This section searches 12 films with (100) faces that contain arsenic for a crystal with an ionisation energy of 4.80 eV, allowing a deviation of 0.06 eV. Calculations with PBE in CP2K 2026.2 are carried out for one candidate after another. The atomic positions and cell shapes were optimized in advance with another method, PBEsol.

For each candidate, the band gap has already been calculated. These values are given in the table that follows.

\begin{tabular}{lrrr}
\hline
candidate & crystal structure & film & band gap (eV) \\
\hline
AlGa4As5(100) & Imm2 & 4.0 Å & 1.624 \\
Zr4As4C(100) & I4/mmm & 9.3 Å & 0.256 \\
Al2GaAs2P(100) & Imm2 & 7.9 Å & 1.107 \\
Al4GaAs5(100) & Imm2 & 8.0 Å & 1.152 \\
Ga3As2P(100) & Imm2 & 3.9 Å & 1.661 \\
Ga5SbAs4(100) & Imm2 & 8.1 Å & 0.931 \\
Ca4SbAsO(100) & I4mm & 9.1 Å & 0.377 \\
Ga3Sb2As(100) & I-4m2 & 4.2 Å & 0.775 \\
Al2InAsP2(100) & Imm2 & 6.0 Å & 0.493 \\
HfCdAs2O8(100) & I-4m2 & 6.9 Å & 2.785 \\
GaIn2As3(100) & Imm2 & 6.3 Å & 0.351 \\
BaZnAsF(100) & P4/nmm & 4.2 Å & 1.028 \\
\hline
\end{tabular}

Earlier results for films with (100) faces that contain arsenic indicate that the band gap and the ionisation energy mostly rise together. Candidates with a larger band gap are therefore expected to have a higher ionisation energy.

The first candidate is HfCdAs2O8(100), whose ionisation energy comes out as 7.54 eV.

The value exceeds the target. The next choice is Ga5SbAs4(100), which has a smaller band gap of 0.931 eV, and the calculation gives 4.82 eV.

After two runs, Ga5SbAs4(100) is found to meet the target, with a calculated value of 4.82 eV.